Which of 11 crystals of three elements has a minimum direct gap of 3.27 eV, within 0.08 eV? We calculate the minimum direct gap with RPBE in SIESTA, one candidate at a time. The geometry of each crystal was relaxed earlier, using PBEsol. The mean atomic mass is already known for every candidate. Here it is:

| candidate | mean atomic mass (u) |
|---|---|
| KBrO4 (I4_1/a) | 30.50 |
| ZnSnO3 (R-3) | 46.42 |
| LuAlO3 (P-3m1) | 49.99 |
| Sn3CO8 (C2) | 41.34 |
| ScAlO3 (R3c) | 23.99 |
| Al5In2As7 (I-4m2) | 63.50 |
| Al2AsP (R3m) | 39.96 |
| AlInO3 (R3c) | 37.96 |
| Y2Ti2O7 (Fd-3m) | 35.05 |
| Al2GaN3 (Cmc2_1) | 27.62 |
| Ca2Ta2O7 (Fd-3m) | 50.37 |

Earlier results for crystals of three elements show that those with a higher mean atomic mass mostly have a smaller minimum direct gap. We use this to guide the choice. First up is Sn3CO8, with a minimum direct gap of 1.73 eV. This is too low, so we go to a crystal with a lower mean atomic mass. That is ScAlO3, with 23.99 u. Its result is 4.87 eV. Using a straight line through the last two results, we aim for a mean atomic mass near 32.83 u. The best match left is Y2Ti2O7, at 35.05 u. It gives 2.90 eV. Draw a straight line through the last two results. It reaches the target near a mean atomic mass of 32.97 u. The closest remaining candidate is KBrO4 (30.50 u), and it gives 3.23 eV. This is the crystal we were looking for.